# Band gap among films that contain oxygen

Among 11 films that contain oxygen, a crystal with a band gap within 0.100 eV of 5.896 eV is sought. Each candidate is calculated in turn with PBE+D3(BJ), using SIESTA 5.4.2. Values of the mean nearest-neighbour distance for all candidates were available from earlier calculations and are collected below.

| candidate | crystal structure | film | mean nearest-neighbour distance (Å) |
|---|---|---|---|
| ZnCdO2(11-20) | R3m | 8.4 Å | 2.001 |
| Ba2LaSbO6(010) | C2/m | 6.1 Å | 2.190 |
| Li2SO4(001) | P2_1/c | 8.0 Å | 1.623 |
| BaBiBrO2(100) | I4mm | 8.1 Å | 2.485 |
| Ba2SO(11-20) | R-3m | 6.2 Å | 2.717 |
| KCaCO3F(11-20) | P-6m2 | 5.1 Å | 1.793 |
| MgZnO2(10-10) | R-3m | 3.5 Å | 2.008 |
| Li2O(110) | antifluorite | 8.2 Å | 1.951 |
| RbAlO2(010) | Pna2_1 | 4.0 Å | 1.974 |
| Ag2O(111) | Pn-3m | 11.1 Å | 2.079 |
| GaInO3(0001) | R-3 | 9.4 Å | 2.014 |

For films that contain oxygen, earlier results indicate that the band gap is mostly smaller where the mean nearest-neighbour distance is larger. The choice of candidates follows this.

We start with BaBiBrO2(100), which gives 1.893 eV.

Below the target, the search moves to a smaller mean nearest-neighbour distance and takes Li2SO4(001) (1.623 Å). This gives 5.854 eV.

With a result inside the tolerance, this is the crystal sought, found after two runs.